Which of 10 crystals that contain hafnium has a density of states near the Fermi level of 1.337 states/eV per atom, within 0.030 states/eV per atom? To answer this, we run WC calculations in SIESTA, one candidate at a time.

The following table gives the mean atomic mass for each candidate, which is known before the search.

| candidate | structure | mean atomic mass (u) |
|---|---|---|
| HfSn | CsCl type | 148.6 |
| ZrHf2NbN4 | I-4m2 | 74.6 |
| HfAl3 | I4/mmm | 64.9 |
| HfFe2W | P4/mmm | 118.5 |
| HfTaN2 | P-6m2 | 96.9 |
| Hf2InC | P6_3/mmc | 121.0 |
| HfTiMoN3 | P3m1 | 60.7 |
| HfTaWN3 | P3m1 | 97.6 |
| HfRu2W | Pmmm | 141.1 |
| HfCo | CsCl type | 118.7 |

Earlier results show a trend for crystals that contain hafnium. When their mean atomic mass is higher, their density of states near the Fermi level is mostly higher as well, so I let this guide the choice. Our first calculation treats HfFe2W and gives a density of states near the Fermi level of 0.779 states/eV per atom. The value falls short of the target. We therefore try HfSn, which has a higher mean atomic mass of 148.6 u, and obtain 1.317 states/eV per atom. At 1.317 states/eV per atom, HfSn matches the target of 1.337 states/eV per atom within the tolerance. In all, we make two runs.